The aim was to find the biaxial strain in the (010) plane at which Cd5Hg3Te8 (Pm) attained a density of 6.975 g/cm³ within 0.020 g/cm³. Calculations were performed with LDA in VASP. Only the settings -3, -1.5, 0, +1.5 and +3 % were available for the calculations.

We started at 0 % and obtained 6.800 g/cm³.

The result was too low, so the next setting was taken on the side indicated by the relation that stretching a crystal usually lowers its density. −1.5 % was then calculated, giving 6.893 g/cm³.

A linear estimate from the last two runs placed the target near −2.8 %. The run at −3 %, the closest available setting, yielded 6.982 g/cm³.

The result was accordingly accepted as matching the target of 6.975 g/cm³, and the search was stopped.